Which of 12 crystals that contain mercury has a density of states near the Fermi level of 0.422 states/eV per atom, within 0.030 states/eV per atom? To find out, the density of states near the Fermi level was calculated for one candidate after another with optB88-vdW in SIESTA.

For each of the candidates, the volume per atom is known from previous calculations. These values are given below.

```json
[
  {"candidate": "La2Hg3Pt3", "structure": "Amm2", "volume per atom (Å³)": 22.303},
  {"candidate": "CsHgBr3", "structure": "cubic perovskite", "volume per atom (Å³)": 35.293},
  {"candidate": "Hg4As2S", "structure": "P4/mmm", "volume per atom (Å³)": 24.460},
  {"candidate": "KHgBr3", "structure": "cubic perovskite", "volume per atom (Å³)": 34.564},
  {"candidate": "HgPdPb4", "structure": "I422", "volume per atom (Å³)": 27.160},
  {"candidate": "ZrHg3", "structure": "Cu3Au type", "volume per atom (Å³)": 20.793},
  {"candidate": "CaHgSn2", "structure": "P4/mmm", "volume per atom (Å³)": 25.971},
  {"candidate": "HgPt3", "structure": "Cu3Au type", "volume per atom (Å³)": 16.971},
  {"candidate": "LuHgSn", "structure": "half-Heusler", "volume per atom (Å³)": 26.818},
  {"candidate": "LuHg", "structure": "CsCl type", "volume per atom (Å³)": 23.114},
  {"candidate": "RbHgBr3", "structure": "cubic perovskite", "volume per atom (Å³)": 34.818},
  {"candidate": "CaHgBiF", "structure": "P4/nmm", "volume per atom (Å³)": 22.730}
]
```

The choice of candidates was guided by earlier results for crystals that contain mercury, in which a larger volume per atom is mostly accompanied by a lower density of states near the Fermi level. First, La2Hg3Pt3 was calculated, and the result is 0.508 states/eV per atom. Since the result is too high, I moved to Hg4As2S, whose volume per atom is larger at 24.460 Å³, and this gives 0.395 states/eV per atom. This lies close enough to the target of 0.422 states/eV per atom, so the search ended with this crystal after two runs.